This section describes a search for the biaxial strain in the (0001) plane that brings the volume per atom of ZrHfVRe3 (P6_3mc) to 17.424 Å³, within a tolerance of 0.040 Å³. All runs used PBE in GPAW 26.7.0. Runs could be performed only at -1.5, 0, +1.5 and +3 %.

A first run at +3 % gives 17.706 Å³.

At this point the value is too high. It is known that stretching a crystal usually gives it more volume. Following this, we chose +1.5 %, which gives 17.439 Å³.

That result lies within the tolerance, so the search stops after two runs.